The question addressed here is the biaxial strain in the (0001) plane needed for the density of Co5Ir5Ru2 (P3m1) to reach 15.78 g/cm³ within 0.03 g/cm³. It is answered by PET-OMat-S calculations run in UPET. Calculations are available only at -2.25, -1.5, -0.75 and 0 %.

The first run, at 0 %, gives 15.43 g/cm³. It is known that stretching a crystal usually lowers its density. Given a result that is too low, the search continued with -1.5 %, which gave 15.76 g/cm³. This satisfies the tolerance around the target 15.78 g/cm³, and the search concludes after two runs.